Finding the pressure at which Tl3SbCl6 (Fm-3m) reaches a target volume per atom

For Tl3SbCl6 (Fm-3m), which pressure brings the volume per atom to 35.41 Å³? We accept a result within 0.50 Å³. Calculations are done with PBE, using CP2K 2026.2. The available settings are 0, 1.5, 3 and 6 GPa. No other values can be run.

First run: 0 GPa. Result: 36.62 Å³.

The value so far is too high. Since pressure lowers the volume per atom, the next setting is 1.5 GPa. It gives 34.04 Å³.

Result: no setting works. 0 GPa and 1.5 GPa sit next to each other and bracket 35.41 Å³. Neither is close enough. The nearest is 0 GPa at 36.62 Å³. Interpolating linearly between them gives about 0.7 GPa.